The aim was to find the biaxial strain in the plane normal to [001] at which the volume per atom of NiSi (Pnma) reached 12.13 Å³, within 0.03 Å³. This was determined by calculations with PBE in the unnamed code. Runs were possible only at the following settings: -3.41, -1.74, -1.17, 0, +0.85, +1.07 and +4.33 %.

The search began at 0 %, where the result was 12.22 Å³. The current value was too high, and because stretching a crystal usually gives it more volume, the search turned to the side this implied. At −1.74 % the result was 12.01 Å³. A linear estimate put the target at approximately −0.75 %. The closest setting that could be used was −1.17 %, where the result was 12.08 Å³. No available setting met the tolerance. The target, 12.13 Å³, fell between the results at −1.17 % and 0 %, and of these −1.17 % came nearest, giving 12.08 Å³. Linear interpolation between them suggested a setting of about −0.75 %.

The following table records every run in the sequence in which it was carried out.

| strain (%) | volume per atom (Å³) |
|---|---|
| 0 | 12.22 |
| −1.74 | 12.01 |
| −1.17 | 12.08 |